### Finding the strain along [010] under uniaxial stress that gives Sr2TaAlO6 (C2/m) a chosen volume per atom

We asked at which strain along [010] under uniaxial stress the volume per atom of Sr2TaAlO6 (C2/m) reaches 11.805 Å³, to within 0.010 Å³, and answered this with PBEsol calculations in GPAW 26.7.0. Runs could be performed only at -1.5, 0, +1.5 and +3 %.

The first run, at +3 %, gives 11.996 Å³. Our value is too high. We know that stretching a crystal usually gives it more volume, so the next setting to try is +1.5 %, and it yields 11.897 Å³.

The linear estimate based on the last two runs is about +0.1 %. At 0 %, the nearest setting available, the result is 11.804 Å³. This is within the tolerance of the target, and the search ends here.